Which of 10 crystals that contain yttrium has a band gap of 0.578 eV, within 0.100 eV? To answer this, the band gap was calculated for one candidate at a time with PBEsol in VASP. Earlier calculations provide the mean nearest-neighbour distance of each candidate, as given in the table below.

| candidate | structure | mean nearest-neighbour distance (Å) |
|---|---|---|
| TbYZn4 | P6/mmm | 2.72 |
| YAlGaN3 | P1 | 1.96 |
| YTaGe2O8 | I-4 | 1.84 |
| Y2Sc2GaN5 | C2/m | 2.18 |
| YSc2N3 | P4/mmm | 2.25 |
| Y6AlGaCd2S14 | P3 | 2.49 |
| Y2ScAl3N6 | P3m1 | 2.00 |
| YTaO4 | P2_1 | 2.04 |
| YSc3Al3In2N9 | P31m | 2.15 |
| Y3SbO6 | R3 | 2.21 |

Since, for crystals that contain yttrium, a larger mean nearest-neighbour distance has mostly been found together with a smaller band gap, this trend served as a guide for the choice. To begin, Y2ScAl3N6 is taken, giving a band gap of 2.373 eV. The value lies above the target. The search therefore moves to YSc2N3, whose mean nearest-neighbour distance of 2.25 Å is larger, and obtains 0.000 eV. A linear estimate from the last two results places the target near a mean nearest-neighbour distance of 2.19 Å, so Y2Sc2GaN5, at 2.18 Å the closest among those left, is calculated next. It yields 0.428 eV. Joining the last two results by a straight line gives an estimated mean nearest-neighbour distance of about 2.16 Å, and YSc3Al3In2N9, with 2.15 Å, is the closest candidate left. Its result is 1.528 eV. At the end of the search, no candidate matched. The results so far, combined with the rule that guided the selection, narrow the expected mean nearest-neighbour distance to values between 2.15 Å and 2.18 Å. No candidate left untried falls within these bounds. The closest result, 0.428 eV, was obtained for Y2Sc2GaN5 over four runs in total.